Target: a volume per atom of 20.633 Å³ for Si5Ge (Pmma), within 0.020 Å³. Setting: strain along [010] under uniaxial stress. Method: r2SCAN in GPAW. Calculations are available only at -2.4, -1.6, -0.8 and 0 %.

A first run at −2.4 % yields 20.318 Å³.
Because stretching a crystal usually gives it more volume, a result that is too low points to −0.8 %. That setting gives 20.521 Å³.
Drawing a straight line through the last two results points to about +0.08 %. At the nearest setting, 0 %, the result is 20.621 Å³.
This value is close enough to 20.633 Å³. The search is complete after three runs.